**Selecting among crystals that contain sulfur by Young's modulus**

The aim is to find, among 8 crystals that contain sulfur, one whose Young's modulus equals 53.3 GPa within 0.8 GPa. Candidates are calculated one at a time with SevenNet-l3i5, using SevenNet 0.13.0.

The formation energy of each candidate is known from earlier calculations and is listed below.

```
candidate,formation energy (eV/atom)
Zn2Cd2SeS3 (Cm),-0.69
Cd3SnS4 (Cmmm),-0.47
MgSnPb4S6 (P2/m),-0.64
In2Cu2SeS3 (C2),-0.48
Cd2Hg2SeS3 (P3m1),-0.38
Ba4SO3 (Cmce),-2.27
VSn3Se2S6 (C2),-0.44
Cu2S (Cmcm),-0.14
```

For crystals that contain sulfur, earlier results indicate that the Young's modulus is mostly lower where the formation energy is higher. This trend guides the search.

VSn3Se2S6 is calculated first and gives a Young's modulus of 42.9 GPa. Since the result falls short of the target, the next candidate has a lower formation energy. This is Zn2Cd2SeS3 (-0.69 eV/atom), which gives 48.2 GPa. The value is too low. We therefore turn to Ba4SO3, whose formation energy is lower at -2.27 eV/atom, and obtain 55.1 GPa. The search ended without a match. The results so far and the rule that guided the search place the wanted crystal at a formation energy between -2.27 eV/atom and -0.69 eV/atom, but none of the untried candidates falls in that range. The closest value came from Ba4SO3, at 55.1 GPa.